We want the strain along [001] under uniaxial stress that brings the volume per atom of Ge5C3 (P-43m) to 14.87 Å³, allowing 0.01 Å³ either way. Calculations with PET-OMat-S in UPET settle this. The workflow supports runs at -2, -1, 0, +1 and +2 % and at no other settings.

At 0 %, the first run gives 14.72 Å³.

With the value too low at this point, the physics helps: stretching a crystal usually gives it more volume. Following that, the next setting is +1 %, which gave 14.79 Å³.

Drawing a straight line through the last two results puts the target at about +2.1 %. We run at +2 %, the closest setting available, and get 14.86 Å³.

This is close enough to the target of 14.87 Å³, and the search ends after three runs.